Which of 11 crystals that contain palladium has a Debye temperature of 287 K, within 4 K? We calculate the Debye temperature one candidate at a time with EAM in LAMMPS. Earlier calculations give the volume per atom of each candidate:

```
candidate   structure  volume per atom (Å³)
Pd2Pt7          P-31m                  14.9
TaPd8          I4/mmm                  15.1
CoNi4PdPt2       Pmmm                  12.2
Co2PdPt          Cmmm                  13.0
Ni5Pd2           Immm                  12.2
Fe2CoNi4Pd       C2/m                  11.7
Fe12PdPt3      I4/mmm                  12.1
CuAgPd2          C2/m                  14.7
NiPd2Pt          Pmm2                  13.8
CoNiPd           I4mm                  12.5
NiPd2Pt2           Cm                  14.0
```

Prior data on crystals that contain palladium link a larger volume per atom with a lower Debye temperature in most cases. This relation directs the search.

The search begins with Co2PdPt. Its calculated Debye temperature is 317 K. The result exceeds the target. We turn to NiPd2Pt, whose volume per atom is larger at 13.8 Å³, and obtain 286 K. After two runs, this crystal is identified as the one sought.